Search over pressure for a target mean nearest-neighbour distance in Be (hcp)

For Be (hcp), we look for the pressure that gives a mean nearest-neighbour distance of 2.1355 Å within 0.0040 Å, using r2SCAN+rVV10 calculations in VASP. We restrict the calculations to the settings 0, 4, 8, 12 and 16 GPa, since the setup admits no others.

The first run, at 0 GPa, gives 2.2124 Å.

The current value is too high. Since pressure usually brings the atoms closer together, the search moves to 8 GPa, which gives 2.1712 Å.

The last two runs define a line that meets the target at roughly 14.9 GPa. We take the nearest setting, 16 GPa, and get 2.1370 Å.

That meets the tolerance, so no further run is needed.